In this example we wanted to know at which biaxial strain in the (0001) plane the Fermi velocity of PtTe (R-3m) reached 8.060 ×10⁵ m/s, within 0.005 ×10⁵ m/s. We answered this with r2SCAN calculations in GPAW. We did not relax the structures in this step. They had already been relaxed with rev-vdW-DF2. We could only run calculations at 0, +0.5, +1 and +1.5 %, so we limited the search to these settings.

The first run, at +1 %, gave 8.021 ×10⁵ m/s. Too low. One run did not tell us the direction, so we made a second one at +0.5 % and got 8.050 ×10⁵ m/s.

The last step went the right way but not far enough. We moved further, to 0 %, and got 8.073 ×10⁵ m/s. The search finished with no match. Between the neighbouring settings 0 % and +0.5 % the result passed through the target of 8.060 ×10⁵ m/s, but neither run came within the tolerance. The closer of the two was +0.5 %, which gave 8.050 ×10⁵ m/s. A straight line through both results reached the target at about +0.28 %.